Goal: a Debye temperature of 467.4 K (within 0.7 K) for MgZnO2 (P-4m2), to be reached by adjusting the biaxial strain in the (100) plane. All runs used PBEsol in Quantum ESPRESSO 7.5. We could run the calculations at -1.6, -0.8, 0, +0.8 and +1.6 %, and at no other settings.

Run 1 was made at 0 % and gave 461.1 K.

Too low. With only one point the direction was not known, so a second run followed at -1.6 %, giving 449.8 K.

A linear estimate placed the target at about +0.89 %. The run was made at +0.8 % instead, as the nearest possible setting, and gave 465.1 K.

The change went toward the target but did not reach it. A run further on, at +1.6 %, gave 468.7 K.

The search stopped without success. Runs at the neighbouring settings +0.8 % and +1.6 % fell on either side of the target, 467.4 K, both outside the tolerance. +1.6 % was the closer, with 468.7 K. By linear interpolation the target corresponded to about +1.31 %.